The aim here is to find the pressure at which VSnS4 (Cmmm) has a density of 4.152 g/cm³ to within 0.009 g/cm³. We address this with PBEsol in VASP. Runs are available at 0, 1, 2 and 3 GPa and at no other settings.

At 1 GPa, the starting point, the result is 4.136 g/cm³.

The value so far is too low. Since pressure raises the density, the next run moved to 2 GPa, which gave 4.180 g/cm³.

The search ends without a match. Settings 1 GPa and 2 GPa are neighbours, and their results bracket the target of 4.152 g/cm³ without either falling within the tolerance. The closest is 1 GPa, with 4.136 g/cm³. Interpolating linearly between them puts the target at roughly 1.4 GPa.